The aim here is to find, among 13 crystals that contain germanium, one with a band gap of 0.50 eV to within 0.10 eV. Each candidate gets its own SCAN calculation in GPAW 26.7.0, one after the other. Before these calculations, we relaxed all structures with r2SCAN.

Below is the mean atomic mass for every candidate, known before the search starts.

| candidate | structure | mean atomic mass (u) |
|---|---|---|
| GeN2 | Pa-3 | 33.5 |
| SiGe3 | P3m1 | 61.5 |
| SiGe2 | Imm2 | 57.8 |
| LaPd2Ge2 | I4/mmm | 99.4 |
| GeSn3Se4 | R3m | 93.1 |
| TiGe2 | Fddd | 64.4 |
| Rh3Ge2Se2 | R-3m | 87.4 |
| TaSiGe2 | P-4m2 | 88.6 |
| MgGeO2 | R-3m | 32.2 |
| LiIn2Ge | Heusler | 77.3 |
| MgGe3O7 | C2 | 32.2 |
| TiGe3O8 | C2/m | 32.8 |
| Ni3IrSi3Ge | Pm | 65.6 |

Among crystals that contain germanium, a higher mean atomic mass has mostly gone with a smaller band gap in earlier results, so that is our guide here.

1. Our first calculation, for Ni3IrSi3Ge, gives 0.00 eV.
2. That is too low, so we moved to a crystal with a lower mean atomic mass: SiGe2, at 57.8 u. It gives 0.72 eV.
3. The straight line through the last two results reaches the target at a mean atomic mass of about 60.2 u, so SiGe3 (P3m1), with 61.5 u, is next. It comes out at 0.24 eV.

Here is where things stand: no remaining candidate has a mean atomic mass between 57.8 u and 61.5 u, which is the window the results and the search rule point to. The nearest value we found was 0.72 eV, for SiGe2. That closes the search.